The task is to find the thickness of a hydrogen-capped film with (10-10) faces that gives GeC (wurtzite) a band gap of 2.829 eV, to within 0.010 eV. The band gap is calculated with r2SCAN in the unnamed code. Only the settings 8.4, 11.3, 14.1 and 16.9 Å can be computed.

At 11.3 Å, the calculation yields 2.948 eV. This is too high. One run does not show which way to go, so a second run follows at 16.9 Å. It gives 2.832 eV. This lies within the tolerance. The search ends here.